There are 11 crystals of space group P3m1 to choose from. We want one whose formation energy is −0.855 eV/atom, within 0.040 eV/atom, and we calculate one candidate at a time with MACE-MPA-0 in MACE 0.3.16.

The mean atomic mass of every candidate is known beforehand and is shown below.

| candidate | mean atomic mass (u) |
|---|---|
| AuPd2SnSb | 130.06 |
| In6AsP5 | 76.56 |
| AlGa3P2N2 | 40.76 |
| Mg3Hg5SeS7 | 86.20 |
| Mg4TeSeS2 | 45.99 |
| MnFeCo9Pt | 69.69 |
| Pd5Ru2Si2Ge2 | 85.06 |
| Ga3AsP2 | 57.67 |
| ZnBe3Se2S2 | 39.31 |
| TaW2Mo3C6 | 75.71 |
| ScCuS2 | 43.16 |

Earlier results for crystals of space group P3m1 show that those with a higher mean atomic mass mostly have a higher formation energy. We use this to guide the choice.

We begin with Ga3AsP2. Its formation energy comes out as −0.401 eV/atom.

We are above the target, so the next crystal should have a lower mean atomic mass. ZnBe3Se2S2 fits, with 39.31 u, and gives −0.849 eV/atom.

The result lies within the tolerance, so we have found the crystal we wanted after two runs.